## A wanted density within a set of crystals that contain oxygen

The task is to find, among 14 crystals that contain oxygen, one whose density is 8.638 g/cm³ to within 0.300 g/cm³. Each candidate is calculated in turn with PBE+D3(BJ) in VASP 6.6.1. Here are the candidates together with their known mean atomic mass.

| candidate | mean atomic mass (u) |
|---|---|
| Ta4O (P4/mmm) | 148 |
| Cu2O (Pn-3m) | 48 |
| CoO (rock salt) | 37 |
| Hf2Pd2Se2Br2O3 (P6mm) | 85 |
| P2Se2O (I4/mmm) | 47 |
| H14C4N10Cl2O (P1) | 9 |
| NiO (CsCl type) | 37 |
| SnO (CsCl type) | 67 |
| BiClO (P4/nmm) | 87 |
| MnO (wurtzite) | 35 |
| LiPb4O8 (P-4) | 74 |
| H2CNO (P2_1/c) | 9 |
| HfIn4SiO6 (C2) | 63 |
| S3O (Cu3Au type) | 28 |

The search is guided by a trend seen in earlier results for crystals that contain oxygen, where a higher mean atomic mass mostly goes with a higher density.

The first candidate is SnO, and its density comes out as 7.501 g/cm³.

The result is below the target, so the next candidate should have a higher mean atomic mass. We take LiPb4O8, whose mean atomic mass is 74 u, and get 8.645 g/cm³.

This crystal is the one we were looking for, since its result lies within the tolerance of the target.